**Biaxial strain in the (0001) plane as a route to a target band gap in ZnSe (P6_3mc)**

For ZnSe (P6_3mc), the aim is a band gap of 1.004 eV, within 0.020 eV, and the biaxial strain in the (0001) plane needed for it is sought through calculations with WC in ABINIT 10.8.3. Before these calculations, the structures were relaxed with another method, PBEsol. Runs could be performed at 0, +1.2, +2.4 and +3.6 % and at no other settings.

The search begins at 0 %, which gives 1.215 eV. With the first run placed at the extreme end of the range and its result too high, the search could only move in one direction. +2.4 % was therefore tried next, giving 1.005 eV. Since this is within the tolerance of the target value, the search was complete after two runs.